The task is to find the biaxial strain in the (001) plane at which Si5GeN8 (Pm) has a minimum direct gap of 4.18 eV, within 0.01 eV. Calculations with PBE, run in GPAW 26.7.0, provide the answer. The available runs cover -1.5, -0.75, 0, +0.75 and +1.5 % and nothing in between.

We start at 0 % and obtain 4.11 eV. To see which way the value moves after a first result that is too low, we add a run at -1.5 % and obtain 4.18 eV. With the target reached within the tolerance, no further runs are needed. In total the search took two runs.